We search 14 crystals of space group Pm that contain oxygen for one whose effective electron mass equals 0.264 mₑ within 0.060 mₑ. Each candidate requires a calculation with PBEsol, carried out in VASP 6.6.1. Earlier calculations give the band gap for each candidate, as shown below.

```
candidate       band gap (eV)
La8SeS7O4                1.89
LaLuSc2O6                3.29
GdYH2O4                  3.42
Rb2TaNbO6                2.04
AlIn3O6                  0.60
Mg2ZnCdSO3               0.69
CdGeH2O4                 1.35
MgSc2In2CdO8             1.64
NaLiSc2Hf4O12            4.05
Al3BiO6                  1.05
Mg2GeSn5O8               0.58
Mg2Zn4GaIn3O12           0.71
Hf2SiGeO8                2.56
ZrGe2SnO6                2.26
```

Since earlier results for crystals of space group Pm that contain oxygen show that a larger band gap mostly comes with a larger effective electron mass, the candidates are chosen with this in mind. We begin with Rb2TaNbO6, which gives 0.533 mₑ. The value is above the target, which points to a smaller band gap. Accordingly, CdGeH2O4 (band gap 1.35 eV) is calculated and gives 0.251 mₑ. Since this is within the tolerance, this crystal is the one that was looked for.